Which of 14 crystals that contain tantalum has a density of 10.71 g/cm³, within 0.30 g/cm³? The density is calculated with PBE in VASP, one candidate at a time.

Known values of the mean atomic mass for the candidates are listed here.

| candidate | structure | mean atomic mass (u) |
|---|---|---|
| CsTaSb2 | P6_3/mmc | 139.34 |
| TaNi3 | I4/mmm | 89.26 |
| LiTaO2 | R-3m | 54.97 |
| NaTaO | Cmmm | 73.31 |
| Ta3B2N | R-3m | 96.41 |
| LuTa2Ag | P4/nmm | 161.19 |
| TaAs | rock salt | 127.94 |
| Ti4Ta | Fmmm | 74.48 |
| TaSiO4 | P6/mmm | 45.51 |
| Ta2NbO2 | I4/mmm | 97.36 |
| ZrTa | P4/mmm | 136.09 |
| TaSi5B2 | P6/mmm | 42.87 |
| Ta2Ru | cubic Laves | 154.32 |
| TiTaAlWC4 | Ima2 | 60.96 |

Among crystals that contain tantalum, a higher mean atomic mass mostly goes with a higher density, as earlier results show. The search uses this to pick candidates. For the first candidate, LiTaO2, the result is 9.43 g/cm³. Below the target: the next choice is NaTaO, with a higher mean atomic mass of 73.31 u, giving 8.37 g/cm³. The result for NaTaO moved away from the target, against the rule of thumb. So the mean atomic mass is not all that counts, and the search goes on. To bring the value up toward the target, we try Ta2NbO2, with a higher mean atomic mass of 97.36 u. The result is 10.66 g/cm³. This crystal is the one sought, and the search ends.